Which of these 10 crystals that contain nitrogen has a band gap of 3.872 eV, within 0.100 eV? We calculate the band gap with LDA in VASP, one candidate at a time. The structures used here had already been relaxed with another method, PBEsol. We do know one thing in advance: the mean atomic mass of each candidate, listed below.

```json
[
  {"candidate": "Ga3Sb2N5", "structure": "R3m", "mean atomic mass (u)": 52},
  {"candidate": "Ga3In2N5", "structure": "R3m", "mean atomic mass (u)": 51},
  {"candidate": "ScAl2InN4", "structure": "I-4", "mean atomic mass (u)": 34},
  {"candidate": "YSc2AlN4", "structure": "I4/mmm", "mean atomic mass (u)": 33},
  {"candidate": "Fe4N", "structure": "P-43m", "mean atomic mass (u)": 47},
  {"candidate": "Fe4N", "structure": "Pm-3m", "mean atomic mass (u)": 47},
  {"candidate": "CrWN2", "structure": "R-3m", "mean atomic mass (u)": 66},
  {"candidate": "YAl3B2N6", "structure": "Cm", "mean atomic mass (u)": 23},
  {"candidate": "Al2GaN3", "structure": "P3m1", "mean atomic mass (u)": 28},
  {"candidate": "Si3N4", "structure": "I-43d", "mean atomic mass (u)": 20}
]
```

We can use what is known about crystals that contain nitrogen. In earlier results, those with a higher mean atomic mass mostly had a smaller band gap, and we choose the next candidate accordingly.

The first candidate is YSc2AlN4, and its band gap comes out as 0.241 eV. We fell short, so next comes Si3N4, whose mean atomic mass of 20 u is lower. Its result is 3.930 eV. That is within the tolerance, so this crystal is the one we wanted.